Search over share of Se replaced by S for the target lattice parameter c of Mg5TeSe4 (I4/m)

The goal is the share of Se replaced by S that brings the lattice parameter c of Mg5TeSe4 (I4/m) to 5.3991 Å, with a tolerance of 0.0090 Å. The runs use r2SCAN in VASP. Only the settings 0, 25, 50, 75 and 100 % are available for runs.

A first run at 75 % returns 5.4478 Å. The value lies above the target. A single run gives no direction, so we try 50 % next and obtain 5.4932 Å.

The result moves away from the target, so we reverse the direction and run at 100 %, obtaining 5.3999 Å. This lies within the tolerance of the target, so the search ends here.